## Screening crystals of space group R-3m that contain molybdenum for a required density of states near the Fermi level

The task is to find which of 10 crystals of space group R-3m that contain molybdenum has a density of states near the Fermi level of 0.770 states/eV per atom, within 0.020 states/eV per atom. The density of states near the Fermi level is computed with LDA in VASP, one candidate at a time.

For each candidate the mean atomic mass is known in advance. The values are as follows.

\begin{tabular}{lr}
\hline
candidate & mean atomic mass (u) \\
\hline
Mo2N & 69 \\
TaMoC2 & 75 \\
ZrMoC2 & 53 \\
MoS2 & 53 \\
Mo2BC & 54 \\
NaMoO2 & 38 \\
Mo2P2O & 54 \\
TiMo & 72 \\
TiMoSi2 & 50 \\
WMo & 140 \\
\hline
\end{tabular}

For crystals of space group R-3m that contain molybdenum, previous results indicate that the density of states near the Fermi level mostly rises with the mean atomic mass: a higher mean atomic mass tends to mean a higher density of states near the Fermi level. The choice of candidate follows this trend. Starting with Mo2N, we obtain 0.557 states/eV per atom. The result falls short, so we pick TaMoC2, with a higher mean atomic mass of 75 u. Its result is 0.421 states/eV per atom. The rule of thumb failed for TaMoC2, whose result moved away from the target. Mean atomic mass is only part of the picture, and the search goes on. Since the value is too low, the next choice is WMo, whose mean atomic mass of 140 u is higher. It yields 0.781 states/eV per atom. This crystal meets the target of 0.770 states/eV per atom within the tolerance, so it is the one we were looking for, found after three runs.